Sought: the pressure at which the change in volume per atom of LuNbO4 (P-4m2) reaches −3.6 %, within 0.2 %. This is answered by calculations with PBE in GPAW. Calculations are possible at 2.5, 5, 7.5 and 10 GPa and at no other setting.

The search begins at 7.5 GPa, which gives −4.1 %. Too low. Since one run does not show which way to go, 10 GPa is tried next and gives −5.3 %. Since the last step led away from the target, the search turns back. At 5 GPa, the result is −2.9 %. The search ends without a match. Between 5 GPa and 7.5 GPa, which are adjacent settings, the target of −3.6 % is crossed, but neither result is within the tolerance. Closest: 7.5 GPa, giving −4.1 %. By linear interpolation, the target would be reached at about 6.5 GPa.